At which thickness of a film with (10-10) faces does ZnS (wurtzite) attain an electron affinity of 3.67 eV (tolerance 0.01 eV)? This is addressed with PBE calculations performed in CP2K. Crystal structures were relaxed beforehand with PBEsol. Calculations are available only at the following settings: 6.6, 9.8, 13.1 and 16.4 Å.

The first run, at 6.6 Å, gives 3.51 eV. With the first result, obtained at the end of the range, lying below the target, the remaining candidates all lie on one side. 9.8 Å follows and yields 3.59 eV. The step went the right way but fell short. A run further on, at 13.1 Å, yields 3.64 eV. The last step moved toward the target but not far enough. The next run, at 16.4 Å, gives 3.67 eV. This agrees with the target within the tolerance. The search ends after four runs.